### Dependence of the density of Ta (bcc) on biaxial strain in the (001) plane

Calculations with CHGNet 0.3.0, carried out in the chgnet package, are used to find the biaxial strain in the (001) plane that brings the density of Ta (bcc) to 16.333 g/cm³, within 0.006 g/cm³. Calculations are available only at the following settings: -1, -0.5, 0, +0.5 and +1 %.

At −0.5 %, the starting point, the result is 16.392 g/cm³. So far the result is too high, and stretching a crystal usually lowers its density. The search therefore moves to 0 %, which gives 16.363 g/cm³. A straight line through the last two runs reaches the target at about +0.52 %. The nearest available setting is +0.5 %, which gives 16.334 g/cm³. That result meets the target of 16.333 g/cm³ within the tolerance, so no further runs are needed.